In this section, the strain along [010] under uniaxial stress was sought at which the uniaxial stress of Co4RuSi10 (C2/m) reached 2.883 GPa to within 0.300 GPa. The runs were made with PBE in VASP. Only the settings -1.5, -0.75, +0.75 and +1.5 % were open to calculation.

The first run, at +0.75 %, gave 1.349 GPa. So far the result had been too low. It is known that more stretching needs more tensile stress. The search therefore moved to +1.5 %, and this gave 2.704 GPa. With this value inside the tolerance, the search was complete after two runs.